Using GPAW with r2SCAN+D3(BJ), we look for the share of S replaced by Se at which the lattice parameter a of Na3BS3 (C2/c) comes to 12.075 Å, to within 0.020 Å. Sampling is restricted to 0, 33.3, 66.7, 83.3 and 100 %, with nothing in between.

With 66.7 % as the starting point, the value is 11.900 Å.

That is too low, and one run does not show which way to go, so a second run follows at 100 %. It gives 12.065 Å.

The target of 12.075 Å is met within the tolerance, and the search is complete after two runs.